**Finding the pressure that gives AlGa3O6 (Cm) the wanted lattice parameter c**

For AlGa3O6 (Cm) we search for the pressure that gives a lattice parameter c of 5.8157 Å within 0.0040 Å. Each run is a PBE calculation in VASP. The setup allows runs at 0, 2.5, 5, 7.5 and 10 GPa and at nothing in between.

At 0 GPa the result is 5.8385 Å. The value so far is too high. Since pressure usually shortens the lattice parameters, the next setting to try is 5 GPa, which gives 5.7946 Å. The linear estimate from the two latest results is about 2.6 GPa. At 2.5 GPa, the nearest available setting, the result is 5.8157 Å. The result lies within the tolerance, and we stop the search at this point.